This search determines the thickness of a film with (001) faces that brings the mean nearest-neighbour distance of MgAl2Cu (Cmcm) to 2.558 Å (tolerance 0.001 Å). Each run is a PBE calculation in GPAW. Runs are available only at 3.6, 7.1, 10.7 and 14.2 Å.

The search starts at 10.7 Å, where the value is 2.551 Å. This is too low, and one run does not show which way to go, so a second run is made at 7.1 Å. It gives 2.549 Å. That moved away from the target. The search turns to the other side, at 14.2 Å, giving 2.558 Å. The search is complete after three runs, since this value is within the tolerance.

All runs are collected in the following table, in the order of calculation.

```
thickness (Å)  mean nearest-neighbour distance (Å)
10.7                                         2.551
7.1                                          2.549
14.2                                         2.558
```